For Fe3NiB2 (Cmcm), we searched for the biaxial strain in the (001) plane at which the mean nearest-neighbour distance equals 2.1125 Å to within 0.0008 Å, using PBEsol as implemented in VASP 6.6.1. Only the settings -2, -1, 0, +1 and +2 % are accessible in these calculations.

The search begins at +2 %, with a result of 2.1158 Å. Our value is too high. We know that stretching a crystal usually moves its atoms apart, so the next setting to try is +1 %, and it yields 2.1123 Å. The result falls within the tolerance, which completes the search after two runs. Interpolation between the runs suggests that the value equals 2.1125 Å at about +1.06 %.